The question addressed here is at which pressure the band gap of SeS2 (C2) reaches 1.167 eV, within 0.030 eV, and calculations with GPAW at the PBE+D3(BJ) level are used to answer it. In practice this question can only be addressed at 0, 1, 2 and 4 GPa, since these are the only settings at which runs are possible.

The opening run is made at 0 GPa and returns 1.348 eV. A value that is too high at the very end of the range leaves only the settings on one side to be tried, and the search accordingly moved to 2 GPa, where the result was 1.039 eV. The last two results, joined by a straight line, point to a setting of about 1.2 GPa. The nearest one, 1 GPa, gives 1.173 eV. As this result falls within the tolerance around the target of 1.167 eV, the search stopped at this point.